This search goes through 17 crystals of two elements for a density of 5.840 g/cm³, within 0.400 g/cm³. PBE calculations in VASP 6.6.1 treat one candidate at a time. The mean atomic mass of each candidate is already known:

| candidate | structure | mean atomic mass (u) |
|---|---|---|
| TaAs | CsCl type | 127.9 |
| Si4N | P6/mmm | 25.3 |
| AlPd4 | P-3m1 | 90.5 |
| SiB6 | P-62m | 13.3 |
| ZrH | P6/mmm | 46.1 |
| CsH | zinc blende | 67.0 |
| KBr | R3m | 59.5 |
| Al2As3 | R-3m | 55.7 |
| Be3Ga2 | Pm-3m | 33.3 |
| Mg5Te | I4/mmm | 41.5 |
| InH | R-3m | 57.9 |
| Mn2Ni | antifluorite | 56.2 |
| Si3N2 | P4mm | 22.5 |
| Zr3Si2 | R-3m | 66.0 |
| Ti2Sn | Pn-3m | 71.5 |
| CoSn3 | Cu3Au type | 103.8 |
| CrRe | Fd-3m | 119.1 |

In earlier results for crystals of two elements, mean atomic mass and density mostly rise together. A candidate with a higher mean atomic mass is therefore expected to have a higher density.

1. First: AlPd4. Result: 9.923 g/cm³.
2. Above the target. Mn2Ni has a lower mean atomic mass, 56.2 u, and gives 6.094 g/cm³.

That matches 5.840 g/cm³ within the tolerance. The search stops after two runs.